**Which of the crystals that contain potassium has the wanted band gap**

LDA calculations in ABINIT are used to find, among 9 crystals that contain potassium, one with a band gap of 0.85 eV. A result within 0.07 eV counts as a match. Candidates are calculated one by one. All calculations start from structures that had been relaxed with PBEsol. The mean atomic mass of each candidate is already known and listed below.

```
candidate,mean atomic mass (u)
K2BaSnO4 (C2/m),49.8
K3TaO8 (I-42m),35.5
KBe2BO3F2 (R32),17.1
KTaO3 (cubic perovskite),53.6
K3Cr2CuO8 (P-3m1),29.5
KBaNbPbO6 (F-43m),57.3
KBaHfNbO6 (F-43m),54.4
KInTe2 (I4/mcm),102.3
KHS (Pmc2_1),24.1
```

The choice is guided by earlier results for crystals that contain potassium. In these, a higher mean atomic mass mostly comes with a smaller band gap.

The first candidate is K3Cr2CuO8. Its band gap comes out at 1.15 eV. The result is above the target. The next candidate should have a higher mean atomic mass. K3TaO8, at 35.5 u, gives 3.00 eV. The result for K3TaO8 moved away from the target, against the rule of thumb. The mean atomic mass is not all that counts. Since the value was too high, the next candidate needed a higher mean atomic mass. KBaNbPbO6, at 57.3 u, was run and gave 1.36 eV. Too high. KInTe2 is chosen next for its higher mean atomic mass of 102.3 u. The result is 0.82 eV. The search ends with this crystal, after four runs. Its result is within the tolerance.